This search looks for the biaxial strain in the (0001) plane at which the density of VMoN2 (P-6m2) comes to 7.60 g/cm³, within 0.02 g/cm³, using r2SCAN in the unnamed code. The search is limited to the settings -1, 0, +1 and +2 %.

We start at 0 % and obtain 7.82 g/cm³. Because stretching a crystal usually lowers its density, a result that is too high points to +1 % as the next setting. That run gives 7.71 g/cm³. A straight line through the last two runs reaches the target at about +2.0 %. The nearest available setting is +2 %, which gives 7.60 g/cm³. That is within the tolerance, which ends the search after three runs.